Adjusting the biaxial strain in the (001) plane to set the volume per atom of Si3GeO8 (C2/m)

To determine at which biaxial strain in the (001) plane the volume per atom of Si3GeO8 (C2/m) comes to 8.39 Å³ (within 0.01 Å³), we performed a series of PBEsol calculations with GPAW 26.7.0. Runs can be carried out only at 0, +0.8, +1.6 and +2.4 %, with no intermediate settings.

Starting at +2.4 %, we obtain 8.53 Å³.

It is known that stretching a crystal usually gives it more volume. As the value reached so far is too high, the search moves to the side this points to, where +0.8 % gives 8.39 Å³.

The value is within the tolerance, which ends the search.